## Target strain normal to the plane of Si6SnC7 (R3m): search over biaxial strain in the (0001) plane

Runs with r2SCAN in VASP determine at which biaxial strain in the (0001) plane the strain normal to the plane of Si6SnC7 (R3m) comes to −0.18 %, within 0.04 %. The available settings are limited to -2, -1, +1 and +2 %.

A first run at −2 % yields 0.43 %. The value so far is too high. Since a crystal that is stretched in a plane usually gets thinner across it, the next run uses −1 %, which gives 0.21 %. By a straight line through the last two runs, the target lies near +0.8 %. At +1 %, the nearest available setting, the result is −0.20 %. This meets the target within the tolerance. The search ends after three runs.